**Screening of films that contain oxygen for a target value of ionisation energy**

For 10 films that contain oxygen, the task is to find one whose ionisation energy equals 6.77 eV within 0.20 eV, by calculating the ionisation energy of single candidates in the unnamed code with HSE06.

The table below lists the band gap of the candidates, as determined in earlier calculations.

```
candidate,crystal structure,film,band gap (eV)
SnO2(110),Pbcn,3.7 Å,3.55
Ba4P2O(110),Cmce,9.7 Å,1.41
BeO(101),P4_2/mnm,7.0 Å,7.08
Ca2PtO4(100),Pbam,5.7 Å,1.39
Ba2CuP2O8(001),C2/m,19.8 Å,3.59
LaZnPO(101),P4/nmm,7.3 Å,1.99
NbBiO4(110),Cmc2_1,11.3 Å,3.87
LaBiO4(001),C2/c,4.1 Å,2.57
TiZnO3(10-11),R-3,16.7 Å,4.65
Ba3Lu2O6(101),I4/mmm,12.6 Å,3.88
```

Earlier results for films that contain oxygen show that those with a larger band gap mostly have a higher ionisation energy. This is used to guide the choice of candidates.

A first calculation for BeO(101) gave an ionisation energy of 8.35 eV.

As the last result is too high, TiZnO3(10-11), with a smaller band gap (4.65 eV), was calculated next and gave 7.74 eV.

Since the value was above the target, NbBiO4(110) was tried next, with a smaller band gap of 3.87 eV. The result was 7.32 eV.

A straight line through the last two results put the target at a band gap of about 2.85 eV. Of the remaining candidates, LaBiO4(001) came nearest (2.57 eV) and gave 6.77 eV.

The result lies within the tolerance, and the crystal is taken as the one that was looked for.